## BaSr2Ti3O9 (P4/mmm): finding the biaxial strain in the (100) plane that gives the wanted mean nearest-neighbour distance

We want the mean nearest-neighbour distance of BaSr2Ti3O9 (P4/mmm) to be 2.1129 Å, give or take 0.0009 Å. The setting we change is the biaxial strain in the (100) plane. Each run is a PET-OMAD-S calculation in UPET 0.3.1. The calculations can be done at -0.5, 0, +0.5 and +1 %. No other settings are available.

The first run, at 0 %, gives 2.1111 Å. The last value was too low. Since stretching a crystal usually moves its atoms apart, the right move is toward +0.5 %. The result there is 2.1157 Å. Here the search ends without a match. Between the neighbouring settings 0 % and +0.5 %, the results bracket 2.1129 Å. Neither is close enough. The closer one is 0 %, at 2.1111 Å. A straight-line estimate puts the target at roughly +0.20 %.